Choosing the biaxial strain in the (010) plane that gives Mg5Zn5AgAu (Pm) a wanted mean nearest-neighbour distance

The question is at which biaxial strain in the (010) plane the mean nearest-neighbour distance of Mg5Zn5AgAu (Pm) reaches 2.757 Å, within 0.001 Å. Calculations with PBEsol in GPAW 26.7.0 answer it. Calculations are available only at -1.5, -1, -0.5 and 0 %.

The search starts at -1 %. The result is 2.751 Å. At this point the value is too low. The relevant fact is that stretching a crystal usually moves its atoms apart. This points to 0 % as the next setting. The run gives 2.764 Å. A linear estimate from the last two runs puts the target near -0.54 %. The closest setting that can be used is -0.5 %. The run there gives 2.758 Å. This value is close enough to 2.757 Å. The search ends after three runs.